Out of 11 crystals that contain cadmium, which one has a longitudinal speed of sound of 3.278 km/s, to within 0.090 km/s? I calculated the candidates one by one with optB88-vdW in SIESTA 5.4.2. The mean atomic mass is already known for every candidate, as listed below.

```json
[
  {"candidate": "CaCdPF", "structure": "P4/nmm", "mean atomic mass (u)": 50.62},
  {"candidate": "CdS", "structure": "zinc blende", "mean atomic mass (u)": 72.23},
  {"candidate": "CdTe", "structure": "zinc blende", "mean atomic mass (u)": 120.00},
  {"candidate": "LaCd", "structure": "CsCl type", "mean atomic mass (u)": 125.66},
  {"candidate": "CdSe", "structure": "zinc blende", "mean atomic mass (u)": 95.69},
  {"candidate": "Cd2SnPbP4", "structure": "I-4", "mean atomic mass (u)": 84.33},
  {"candidate": "ZnCd3O4", "structure": "Pm-3m", "mean atomic mass (u)": 58.33},
  {"candidate": "CdSnP2", "structure": "I-42d", "mean atomic mass (u)": 73.27},
  {"candidate": "CdS", "structure": "rock salt", "mean atomic mass (u)": 72.23},
  {"candidate": "ZnCdO2", "structure": "P4/mmm", "mean atomic mass (u)": 52.45},
  {"candidate": "Cd3HgSeS3", "structure": "P3m1", "mean atomic mass (u)": 89.12}
]
```

Earlier results show that, for crystals that contain cadmium, those with a higher mean atomic mass mostly have a lower longitudinal speed of sound. The choice of candidates follows this.

For the first calculation I took Cd3HgSeS3. The result is 3.703 km/s. That is too high, so the next candidate should have a higher mean atomic mass: CdSe, with 95.69 u. It gives 3.582 km/s. A straight line through the last two results puts the target at a mean atomic mass of about 112.20 u. Of the remaining candidates, CdTe is closest, at 120.00 u, and it gives 3.281 km/s. That is within tolerance, so this crystal is the answer to the search.